Finding the pressure that gives Al4C3 (R-3m) a chosen elastic constant C12

This example asks at which pressure the elastic constant C12 of Al4C3 (R-3m) equals 139.78 GPa, to within 4.00 GPa. We answer it by calculations in VASP 6.6.1 with PBEsol. Calculations are available only at the following settings: 0, 5, 10, 15 and 20 GPa.

We start at 20 GPa and obtain 197.26 GPa. Since the first run already sat at one end of the range of settings and its value was too high, the remaining candidates all lie on one side of it. Of these, 15 GPa comes next, and it gives 178.30 GPa. Taking the last two runs and joining them with a straight line, we expect the target at roughly 4.8 GPa. The closest available setting, 5 GPa, gives 139.70 GPa. This is within the tolerance of the target, so the search ends here.